# Reaching a target longitudinal speed of sound in ZnS (zinc blende) by adjusting the biaxial strain in the (001) plane

For ZnS (zinc blende), the aim is a longitudinal speed of sound of 5.432 km/s, within 0.008 km/s. The biaxial strain in the (001) plane is varied, and each setting is calculated with PBEsol in Quantum ESPRESSO 7.5. Runs can be carried out at -2, -1, 0, +1 and +2 %, and at no other setting.

The first setting tried is 0 %. It gives 5.463 km/s. This value is too high. One run does not show which way to move, so a second run is made at -1 %. It gives 5.502 km/s. A linear estimate from the last two results points to about +0.8 %. The closest setting that can be used is +1 %. It yields 5.428 km/s. This result is within the tolerance. No further run is needed.

Table 1 gathers the runs described in this section. Each row corresponds to one run, in the order performed.

| strain (%) | longitudinal speed of sound (km/s) |
|---|---|
| 0 | 5.463 |
| -1 | 5.502 |
| 1 | 5.428 |